Finding the biaxial strain in the (001) plane at which Mo (bcc) attains a chosen volume per atom

Using spline MEAM in LAMMPS, I searched for the biaxial strain in the (001) plane at which the calculated volume per atom of Mo (bcc) equals 15.59 Å³ to within 0.03 Å³. Calculations can be carried out only at the following settings: -1.6, -0.8, 0, +0.8 and +1.6 %.

My first run used 0 % and gave a value of 15.89 Å³.

It is known that stretching a crystal usually gives it more volume. As my value so far was too high, I moved to -1.6 %, where the calculation gave 15.57 Å³.

With this value inside the tolerance, I stopped the search after two runs in total.